# Solving for the shear strain between [100] and [001] at which ZrO2 (Pbcn) reaches a target mean nearest-neighbour distance

At which shear strain between [100] and [001] does the mean nearest-neighbour distance of ZrO2 (Pbcn) come to 2.0919 Å, within 0.0006 Å? We answer this with MACE-MPA-0 calculations in MACE 0.3.16. The search is limited to the settings 0, +2.25, +4.5 and +6.75 %.

A run at +2.25 % comes first. It returns 2.1009 Å.

Too high. A single run cannot show the direction. The next run is at +6.75 %. It yields 2.0922 Å. This is close enough. The search is complete after two runs.